### Shear modulus of InN (zinc blende) as a function of share of In replaced by Al

At what share of In replaced by Al is the shear modulus of InN (zinc blende) equal to 103.79 GPa, within 4.00 GPa? PET-OMat-S calculations in UPET give the answer. The search is limited to 0, 25, 50, 75 and 100 %, as runs at other settings are not possible.

A run at 50 % yields 80.51 GPa.

Too low. One point gives no direction, so the next run is at 75 %, with 101.27 GPa.

This meets the target of 103.79 GPa within the tolerance, and the search ends after two runs.